# Adjusting biaxial strain in the (001) plane to reach a chosen volume per atom in Cd2SeS (P-4m2)

This search looks for the biaxial strain in the (001) plane at which Cd2SeS (P-4m2) reaches a volume per atom of 26.08 Å³, within 0.02 Å³. I ran the calculations with PBEsol in Quantum ESPRESSO. Calculations can be carried out at -2.4, -1.6, -0.8 and 0 % and at no other setting.

At −0.8 %, the first result was 26.35 Å³.

At this point the result is too high. I know that stretching a crystal usually gives it more volume, so the next setting to try is −1.6 %. It gave 26.22 Å³.

A straight line through the last two runs reaches the target at about −2.46 %. The nearest available setting is −2.4 %, which gave 26.08 Å³.

With 26.08 Å³ at −2.4 %, the target of 26.08 Å³ is met after three runs.